We searched among 11 crystals of three elements for one with a mean nearest-neighbour distance of 2.156 Å, within 0.030 Å, calculating the mean nearest-neighbour distance with optB86b-vdW in VASP 6.6.1 for one candidate at a time.

The mean atomic mass of each candidate is already known and is listed in the following table.

| candidate | structure | mean atomic mass (u) |
|---|---|---|
| FeCoNi2 | Pmm2 | 58 |
| Al2CS | R3m | 25 |
| SiGe2C | P-6m2 | 46 |
| GaAlN2 | P3m1 | 31 |
| MnGaPt | P6_3/mmc | 107 |
| Cd3HgSe4 | P-43m | 107 |
| NiAu2Sn | P4/mmm | 143 |
| GaAlN2 | R-3m | 31 |
| Ta2CoRu | P4/mmm | 130 |
| SrZn2Si2 | P-3m1 | 55 |
| TiCu2W | Pmm2 | 90 |

For crystals of three elements, a higher mean atomic mass has mostly been found alongside a larger mean nearest-neighbour distance in earlier results, which informed the order in which candidates were examined.

For the first candidate, SrZn2Si2, we obtain a mean nearest-neighbour distance of 2.612 Å.

As the value lies above the target, the search continued with GaAlN2 (P3m1), which has a lower mean atomic mass of 31 u and gives 1.915 Å.

Going by a linear estimate through the last two results, the target lies at a mean atomic mass near 39 u. Among the remaining crystals, SiGe2C is closest with 46 u, and it gives 2.155 Å.

This candidate is accordingly the crystal in question, which brought the search to an end.